# Finding a crystal with a wanted ionisation energy among films with (110) faces

Here we look for a crystal with an ionisation energy of 5.07 eV, within 0.10 eV, among 14 films with (110) faces. One candidate at a time is calculated with PBEsol using VASP 6.6.1.

The table below collects the band gap for all candidates, known from earlier calculations.

| candidate | crystal structure | film | band gap (eV) |
|---|---|---|---|
| AlP(110) | zinc blende | 5.8 Å | 0.33 |
| Rb2SiF6(110) | Fm-3m | 11.9 Å | 6.73 |
| LiTeH(110) | Pmc2_1 | 7.4 Å | 2.65 |
| Rb2IBr(110) | P4/mmm | 7.1 Å | 4.11 |
| LaSO(110) | Cmce | 10.7 Å | 1.76 |
| CsRbCl2(110) | P4/mmm | 10.1 Å | 4.61 |
| ZnBeO2(110) | I-42d | 4.5 Å | 2.80 |
| Li2S(110) | antifluorite | 16.0 Å | 3.38 |
| Pb4TeSe2S(110) | P4mm | 12.3 Å | 0.71 |
| ZrSiO4(110) | – | 9 Å, O at the surface | 4.29 |
| MgO(110) | rock salt | 16.4 Å | 2.17 |
| Ga2InAs3(110) | Cmc2_1 | 12.0 Å | 0.93 |
| GaAlAs2(110) | Pmn2_1 | 7.2 Å | 0.58 |
| AlAs(110) | zinc blende | 4.0 Å | 1.85 |

Among films with (110) faces, those with a larger band gap have mostly shown a higher ionisation energy in earlier results. That rule guides the choice here.

1. First on the list is Rb2IBr(110), which gives an ionisation energy of 5.77 eV.
2. Because the result is too high, we choose ZnBeO2(110), whose band gap of 2.80 eV is smaller. Its result is 6.34 eV.
3. Contrary to expectation, ZnBeO2(110) moved the result away from the target. The band gap alone does not decide the outcome, and the search goes on. Because the result is too high, we choose Ga2InAs3(110), whose band gap of 0.93 eV is smaller. Its result is 4.98 eV.

Here we have found the crystal we wanted, after three runs.